The task is to find, among 9 crystals of space group Pm, a crystal with a maximum zone-centre phonon frequency without LO shift of 321.09 cm⁻¹, to within 10.00 cm⁻¹. Each candidate is calculated separately with MACE-MPA-0 in MACE 0.3.16. For every candidate, the mean nearest-neighbour distance is already known from earlier calculations. Here they are.

```
candidate    mean nearest-neighbour distance (Å)
Mg2ZnCdS4                                  2.427
Mg2In2HgSi                                 2.852
MgBe3O4                                    1.683
Sc4GaIn3N8                                 2.243
Mg3Cu5O8                                   1.963
Co2Pt2SiGe3                                2.398
ScNbNi2                                    2.616
AlGa2BAs4                                  2.311
Pt3RuSi2Ge2                                2.473
```

A trend from earlier results guides the choice. Among crystals of space group Pm, those whose mean nearest-neighbour distance is larger mostly have a maximum zone-centre phonon frequency without LO shift that is lower.

The first candidate is ScNbNi2, which gives 207.20 cm⁻¹. Too low. To bring the value up, we move to a smaller mean nearest-neighbour distance. The next candidate is Mg2ZnCdS4 with 2.427 Å, and it gives 326.94 cm⁻¹. We are now within the tolerance, so this is the crystal the search was meant to find.